Target: a lattice parameter c of 11.74 Å for Hf2Ag (I4/mmm), to within 0.01 Å, by varying the pressure. Calculations were done with PBEsol in VASP. Only 0, 1.5, 3 and 6 GPa can be used as settings for the runs.

The first run, at 6 GPa, gives 11.61 Å.

The value so far is too low. Since pressure usually shortens the lattice parameters, the next run uses 1.5 GPa, which gives 11.73 Å.

This is close enough to 11.74 Å, and the search ends after two runs.